Finding the share of Al replaced by In that gives AlN (rock salt) the wanted density

To find out at which share of Al replaced by In the density of AlN (rock salt) equals 7.6 g/cm³ within 0.2 g/cm³, a series of PET-MAD-S 1.6 runs was made in UPET. The available runs cover 0, 25, 50, 75 and 100 %, and nothing in between or beyond.

At 25 %, the first result is 5.5 g/cm³. The target is higher than that, but one point isn't enough to know which way to go. A run at 50 % gives 6.6 g/cm³. Drawing a straight line through the last two results puts the target near 73 %. The nearest setting we can use is 75 %, with a result of 7.6 g/cm³. This is close enough to the target of 7.6 g/cm³, and the search ends after three runs.